The search here runs through 13 crystals that contain iron, looking for a maximum atomic spin moment of 1.644 μB within 0.100 μB. Each candidate is calculated in turn with PBE, using GPAW. These values rest on structures that had already been relaxed with a different method, rev-vdW-DF2.

As a starting point, here is the density of states near the Fermi level of each candidate from earlier calculations.

| candidate | structure | DOS within 0.2 eV of the Fermi level (states/eV per atom) |
|---|---|---|
| FeCuTeO | P4/nmm | 0.894 |
| FeNiSe2 | P-4m2 | 0.823 |
| NbFeSe2S2 | P2/m | 0.461 |
| FeCl2 | R-3m | 0.749 |
| NbFeTe4 | P2/m | 0.533 |
| TaFeSe4 | P-6m2 | 0.676 |
| FeCl2 | CdI2 type | 0.854 |
| FeSbSe4 | P-6m2 | 0.575 |
| TaFeTe4 | P2/m | 0.507 |
| FeCl2 | P-3m1 | 0.856 |
| NbFeTe2Se2 | P2/m | 0.667 |
| FeCuSO | P4/nmm | 1.021 |
| ZnFeSe2 | P-4m2 | 0.789 |

Guided by earlier results for crystals that contain iron, the search relies on the finding that those with a higher density of states near the Fermi level mostly show a larger maximum atomic spin moment. First up is FeCuSO, with a result of 3.375 μB. Above the target, then. Next in line is FeCl2 (R-3m), chosen for its lower density of states near the Fermi level of 0.749 states/eV per atom, and it gives 3.433 μB. With FeCl2 (R-3m), the value drifts away from the target despite the rule of thumb. So density of states near the Fermi level is only part of the picture, and the search carries on. Since the value is above the target, NbFeSe2S2 follows, its density of states near the Fermi level of 0.461 states/eV per atom being lower. It returns 0.846 μB. Joining the last two results with a straight line points to a density of states near the Fermi level of roughly 0.550 states/eV per atom. That makes NbFeTe4, with 0.533 states/eV per atom, the next choice. It returns 0.951 μB. To bring the value up, a crystal with a higher density of states near the Fermi level is chosen: NbFeTe2Se2, at 0.667 states/eV per atom. It gives 1.258 μB. Below the target, then. Next in line is TaFeSe4, chosen for its higher density of states near the Fermi level of 0.676 states/eV per atom, and it gives 1.683 μB. This is the crystal the search was looking for, found after six runs.